The aim was to find the pressure at which the lattice parameter b of H5C9SClO (P-1) reached 8.674 Å, within 0.010 Å. This was determined by calculations with HSE06+D3 in VASP. No settings other than 0, 0.5, 1 and 2 GPa could be used for the runs.

A first calculation was carried out at 0 GPa and gave 8.833 Å.

The current value was too high, and because pressure usually shortens the lattice parameters, the search turned to the side this implied. At 1 GPa the result was 8.667 Å.

The value was within the tolerance, so the search concluded after two runs.